### Tuning the density of WMoSeS3 (P3m1) by biaxial strain in the (0001) plane

This search determines the biaxial strain in the (0001) plane that brings the density of WMoSeS3 (P3m1) to 6.689 g/cm³, within 0.020 g/cm³. Calculations use rev-vdW-DF2 and are performed in CP2K 2026.2. Runs are available only at the following settings: -1.6, -0.8, 0, +0.8 and +1.6 %.

At +1.6 %, the calculated value is 6.603 g/cm³. As stretching a crystal usually lowers its density, a value that is too low indicates on which side to continue. The next run uses 0 % and yields 6.772 g/cm³. The last two results, joined by a straight line, put the target near +0.79 %. The run is made at +0.8 %, the closest available setting, and gives 6.686 g/cm³. This meets the target within the tolerance, which concludes the search.